### Which of the crystals of space group I4/mcm has the wanted bulk modulus

Here we look for a crystal among 11 crystals of space group I4/mcm with a bulk modulus of 124.8 GPa, within 5.0 GPa, calculating the bulk modulus with PBEsol in VASP candidate by candidate. Earlier calculations already give the volume per atom for every candidate, as listed here.

| candidate | volume per atom (Å³) |
|---|---|
| Cs3CdCl5 | 34.7 |
| In2Rh | 19.5 |
| SrSe2 | 26.7 |
| Hf2Ga | 19.1 |
| KInSe2 | 27.8 |
| KInTe2 | 33.3 |
| InTlS2 | 24.8 |
| RbInTe2 | 35.3 |
| WAs2 | 16.5 |
| SrS2 | 23.1 |
| PdSi2 | 14.7 |

For crystals of space group I4/mcm, earlier results point to a simple pattern: the volume per atom and the bulk modulus tend to move in opposite directions. A larger volume per atom mostly means a lower bulk modulus, and the choice follows from that.

The first crystal calculated is PdSi2. Its bulk modulus is 152.2 GPa.

To bring the value down, a crystal with a larger volume per atom is needed. Hf2Ga, with a volume per atom of 19.1 Å³, gives 128.2 GPa.

That matches 124.8 GPa within the tolerance, so this crystal is the one sought, found after two runs.